Here the goal is a mean nearest-neighbour distance of 3.1767 Å for Mg5In (P-62m), to within 0.0010 Å, by adjusting the biaxial strain in the (0001) plane. I did the calculations with PBE in SIESTA. For this I'm restricted to runs at 0, +0.8, +1.6 and +2.4 %.

First I tried 0 %. That gives 3.1787 Å.

With the first run placed at one end of the range of settings and its result too high, all remaining candidates lie on a single side. Among them, +0.8 % comes next, and it gives 3.1735 Å. The target of 3.1767 Å lies between the results for 0 % and +0.8 %, which are neighbouring settings, but neither result is within the tolerance. The closer one is 0 %, with 3.1787 Å. A straight line between the two results reaches the target at about +0.31 %.